At which biaxial strain in the (0001) plane does the density of MgGeN2 (P3m1) reach 4.60 g/cm³, within 0.01 g/cm³? We answered this with calculations using LDA in CP2K 2026.2. The available runs are restricted to -2.25, -1.5, -0.75 and 0 %, and intermediate settings were not computed.

The first run, at -1.5 %, gives 4.55 g/cm³. So far the result is too low. Because stretching a crystal usually lowers its density, the search continued with -2.25 % and obtained 4.60 g/cm³. This is within the tolerance, which ends the search after two runs.